Which of 13 crystals that contain niobium has a Young's modulus of 129 GPa, within 10 GPa? The Young's modulus is calculated with PET-OMAD-S in UPET 0.3.1 for one candidate at a time.

The table below lists the formation energy of every candidate, taken from earlier calculations.

```
candidate            formation energy (eV/atom)
Nb6BC3 (Amm2)                             −0.39
Zr2NbB6 (R-3m)                            −1.00
Ti3Nb2N5 (R-3m)                           −1.65
ZrNb2Mo3N6 (P3m1)                         −0.93
NbMoSi4 (C2/m)                            −0.58
Ti2NbAl5 (P4/mmm)                         −0.36
Nb3W2 (Fmmm)                              −0.01
TiTaNbAl9 (Cm)                            −0.38
HfNbB2 (Pmn2_1)                           −0.83
Ti2TaNbAl4 (I4/mmm)                       −0.33
NbSnC2 (R3m)                               0.54
YNbV5Sn6 (Cmm2)                           −0.30
Nb6AlPt (Pm-3)                            −0.33
```

For crystals that contain niobium, earlier results indicate that Young's moduli mostly fall as formation energies rise. Candidates are chosen accordingly.

The search begins with YNbV5Sn6, which gives 198 GPa.

Too high. Next is Nb3W2, with the higher formation energy of −0.01 eV/atom, giving 157 GPa.

A candidate with a higher formation energy should bring the value down. The next one is NbSnC2, whose formation energy is 0.54 eV/atom, and it gives 131 GPa.

This crystal matches the target of 129 GPa. The search ends after three runs.